At which biaxial strain in the (001) plane does the minimum direct gap of Li2AlGaO4 (C2/m) come to 4.67 eV, within 0.02 eV? The question was answered with PBE calculations carried out in VASP 6.6.1. Runs are available at 0, +1, +2 and +3 % and at no other settings, which means the setting in question can only be one of these.

Starting at 0 %, the calculation gives 4.75 eV.

With the first run placed at an extreme setting and its result too high, the remaining choices all lay on one side of it. The search therefore continued with +2 %, and the result there was 4.53 eV.

A straight line through the last two runs reaches the target at about +0.7 %, so the nearest available setting, +1 %, is taken next and gives 4.66 eV.

This satisfies the tolerance, and the search is complete.